At which strain along [100] under uniaxial stress does the mean nearest-neighbour distance of ScInN2 (Cm) reach 2.206 Å, within 0.003 Å? We answer this with PET-OMAD-S calculations in UPET. The available settings are -3.6, -2.4, -1.2 and 0 %, and no others can be used for a run.

At -1.2 %, the starting point, the result is 2.227 Å. So far the result is too high. We know that stretching a crystal usually moves its atoms apart, and this tells us which side to move to. The next setting is -3.6 %, and it gives 2.183 Å. A straight line through the last two runs reaches the target at about -2.3 %. The nearest setting available is -2.4 %, and it gives 2.207 Å. Since this lies within the tolerance, we stop here.

Here are the runs from this section once more, in the order in which they were done.

```
strain (%)	mean nearest-neighbour distance (Å)
-1.2	2.227
-3.6	2.183
-2.4	2.207
```